Find which of 10 crystals of space group Cm has a minimum direct gap within 0.10 eV of 1.26 eV. Each candidate is calculated in turn, using PBEsol in VASP 6.6.1.

The following table lists the formation energy for each candidate, taken from earlier calculations.

```
candidate   formation energy (eV/atom)
Mg2ZnCdS4                        −1.06
Al2In3BN6                        −0.41
Ga5Sb2AsP2                       −0.23
Mg3Zn2SnO6                       −2.00
Sc2SiGeO7                        −2.95
YAlGa2O6                         −2.60
Y3Sc2Ga3N8                       −1.25
Ba3TiAl2O8                       −2.92
Ge2SnTe3                         −0.15
GaInBN3                          −0.40
```

We are guided by earlier results for crystals of space group Cm: where the formation energy is higher, the minimum direct gap is mostly smaller.

1. The calculation for Mg3Zn2SnO6, taken first, gives 1.64 eV.
2. Too high. We therefore take Y3Sc2Ga3N8, whose formation energy is higher (−1.25 eV/atom), and obtain 1.40 eV.
3. Linearly, the target corresponds to a formation energy of about −0.81 eV/atom. Among the remaining crystals, Mg2ZnCdS4, with −1.06 eV/atom, is nearest. It gives 2.08 eV.
4. Mg2ZnCdS4 does not follow the rule of thumb: its result lies further from the target. Other factors besides the formation energy matter, and we continue. Since the value exceeds the target, we choose a higher formation energy: GaInBN3 (−0.40 eV/atom), which gives 1.25 eV.

This crystal therefore meets the requirement, which ends the search.